We determine the thickness of a film with (110) faces at which the minimum direct gap of CdSe (zinc blende) reaches 1.51 eV to within 0.02 eV, using PBE calculations performed with PySCF. The crystal structures were relaxed beforehand with PBEsol. The available runs are restricted to settings of 6.4, 8.6, 10.7 and 12.9 Å.

The first run, at 6.4 Å, gives 1.62 eV. A result that is too high at the outermost setting leaves only one direction open. The subsequent run therefore used 8.6 Å, for which the value was 1.50 eV. This value lies within the tolerance, and the search therefore ends after two runs.